The question here is which of 11 crystals that contain indium has an estimated Vickers hardness of 5.0 GPa to within 0.1 GPa. We calculate the estimated Vickers hardness candidate by candidate with PET-OMat-S, using UPET. Earlier calculations give the volume per atom for every candidate, as summarised in the following table.

```
candidate       structure  volume per atom (Å³)
Ga2In4Sb3As3        P-4m2                30.910
In4Sb3P              Pmm2                33.751
InP           zinc blende                26.456
Al4In2As3P3          P3m1                23.957
Al3InP4             P-43m                22.107
Ga2InSb3           P6_3mc                32.237
AlGaInAs3            Imm2                25.543
In2BSb2As           I-4m2                27.598
AlIn4P5               R3m                25.241
Al4In2As3P3            Cm                23.909
Ga3InSb3As             Cm                29.891
```

For crystals that contain indium, earlier results indicate that the estimated Vickers hardness is mostly lower where the volume per atom is larger. We rely on this when choosing candidates.

For Ga2InSb3, the first candidate, we obtain 3.4 GPa. Being below the target, this calls for a candidate with a smaller volume per atom. InP, at 26.456 Å³, gives 4.6 GPa. Drawing a straight line through the last two points, we expect the target at a volume per atom of roughly 24.529 Å³. Al4In2As3P3 (P3m1), at 23.957 Å³, is the nearest of those remaining and gives 5.2 GPa. A linear estimate from the two latest results points to a volume per atom around 24.790 Å³, and AlIn4P5 (25.241 Å³) is the nearest candidate still left. It gives 5.0 GPa. This meets the target of 5.0 GPa within the tolerance, so the search ends with this crystal.